The task is to find the biaxial strain in the (001) plane at which RbH (rock salt) has a mean nearest-neighbour distance of 2.8753 Å, to within 0.0040 Å. Calculations with LDA, run in SIESTA 5.4.2, are used for this. The setting can take only the values -3, -2, -1 and 0 %, and each run uses one of these.

The first run, at 0 %, gives 2.9046 Å. So far the value is too high. It is known that stretching a crystal usually moves its atoms apart. The search therefore moves to −2 %, with the result 2.8454 Å. From a linear estimate based on the last two runs, the target should be reached at roughly −1.0 %. The nearest available setting is −1 %, so the next run is made there. It gives 2.8745 Å. This agrees with the target of 2.8753 Å to within the tolerance, which ends the search after three runs.